## Finding the strain along [110] under uniaxial stress that gives NaLaTi2O6 (P4/mmm) a wanted transverse strain

At which strain along [110] under uniaxial stress does the transverse strain of NaLaTi2O6 (P4/mmm) reach 0.43 %, within 0.04 %? We answer this with PBEsol calculations in Quantum ESPRESSO. The choice is limited to -1.6, -0.8, +0.8 and +1.6 %, the only settings at which runs can be made.

At +0.8 %, the first result is −0.21 %.

The current value is too low. Since a crystal that is stretched in one direction usually shrinks across it, we choose −1.6 %, and the result is 0.44 %. This is within the tolerance, so the search stops here.